Target: a mean nearest-neighbour distance of 1.717 Å, within 0.030 Å, among 10 crystals of space group P1. Candidates are run one by one with PBEsol in GPAW.

Each candidate's mean atomic mass is known beforehand, as listed below.

```
candidate,mean atomic mass (u)
GeSeS,61.22
AlGa3In2Sb3As3,87.99
SiGe2SnO8,35.00
Al3InB2N6,25.12
Na6AsPSe4S4,43.00
Ga4Te5Se,99.59
Si6Ge5C,45.31
GeSnSb2Te5,119.21
Be2SiGeAs3P,46.81
Al2Ga3InSb3As3,80.67
```

Earlier results for crystals of space group P1 show that those with a higher mean atomic mass mostly have a larger mean nearest-neighbour distance. This guides the choice here.

For Si6Ge5C, the first candidate, the result is 2.190 Å.

That is too high, so a crystal with a lower mean atomic mass is next: Al3InB2N6, at 25.12 u. It gives 1.712 Å.

That matches the target of 1.717 Å, so this is the crystal sought. The search ends after two runs.